At which pressure does the minimum direct gap of HfSn3O8 (P-42m) reach 1.927 eV, within 0.009 eV? This section answers the question with LDA calculations in GPAW. Before these calculations, all structures were relaxed with r2SCAN. Calculations are available only at 0, 2, 4 and 6 GPa.

The search starts at 6 GPa, where the result is 1.978 eV. A value that is too high at the extreme setting of the range leaves only one direction open. The search continued with 4 GPa and obtained 1.921 eV. The result is close enough to 1.927 eV to lie within the tolerance, so the search stops here.